Which of the crystals that contain aluminium has the wanted effective electron mass

Target effective electron mass: 0.869 mₑ, within 0.030 mₑ. Candidates: 11 crystals that contain aluminium. Calculated one by one, PBE, Quantum ESPRESSO 7.5.

Below is the band gap for every candidate, taken from earlier calculations.

```
candidate    structure  band gap (eV)
Al5AsP3N            Cm           0.31
Al4Sb3As          Amm2           0.44
YScAlN3           I4mm           0.45
K2ZrAlBO6          R3m           3.50
Al4AsP3O16         I-4           4.85
YAlGaN3           P2_1           2.49
La2LuAlO6       P4/mmm           2.27
Al3BiO6             R3           2.71
Al6PN5              Cm           0.60
Y3Al3In2N8          Cm           1.43
TaNbAl2N4O2         P1           2.86
```

For crystals that contain aluminium, a larger band gap mostly goes with a larger effective electron mass. That is from earlier results. We use it to pick the next candidate.

Started with K2ZrAlBO6. Got 0.516 mₑ. Under target, so larger band gap next. Candidate Al4AsP3O16, band gap 4.85 eV. Result: 0.855 mₑ. This is the crystal we were looking for. The search ends.